The task is to find, among 10 crystals of space group P6_3/mmc, one whose volume per atom is 13.6 Å³ within 0.2 Å³. Candidates are calculated one by one with PBEsol, using VASP 6.6.1.

As a guide, the known mean atomic mass of each candidate is collected in the table that follows.

<table>
<tr><th>candidate</th><th>mean atomic mass (u)</th></tr>
<tr><td>HfFe2</td><td>96.73</td></tr>
<tr><td>CuScO2</td><td>35.12</td></tr>
<tr><td>InAuO2</td><td>85.95</td></tr>
<tr><td>TiMnN2</td><td>32.70</td></tr>
<tr><td>CoNiSi</td><td>48.57</td></tr>
<tr><td>Ru2C3</td><td>47.63</td></tr>
<tr><td>NaAlO2</td><td>20.49</td></tr>
<tr><td>PdIrGe</td><td>123.76</td></tr>
<tr><td>Ba3BiN</td><td>127.00</td></tr>
<tr><td>RuWN2</td><td>78.23</td></tr>
</table>

For crystals of space group P6_3/mmc, earlier results link a higher mean atomic mass to a larger volume per atom in most cases. The choice of the next candidate follows this rule. For CoNiSi, the first candidate, the calculation gives 10.4 Å³. Below the target as it is, this result calls for a crystal with a higher mean atomic mass. The choice falls on RuWN2, with 78.23 u, which gives 9.9 Å³. The result for RuWN2 moved away from the target, against the rule of thumb, so the mean atomic mass is evidently not all that counts. The search therefore continues. Since the value falls short of the target, the search moves to HfFe2, whose mean atomic mass of 96.73 u is higher. Its result is 13.5 Å³. Since this falls within the tolerance, the search is complete and this crystal is the answer.